For TiSi2 (Fddd), the biaxial strain in the (001) plane required for a mean nearest-neighbour distance of 2.5364 Å within 0.0007 Å is located by successive PBE runs in the unnamed plane-wave code. Calculations are available only at the following settings: -2.4, -1.2, 0, +1.2 and +2.4 %.

An initial run at 0 % gives 2.5426 Å.

The result so far is too high. Given that stretching a crystal usually moves its atoms apart, -2.4 % is chosen next and yields 2.5364 Å.

With 2.5364 Å at -2.4 %, the search ends after two runs.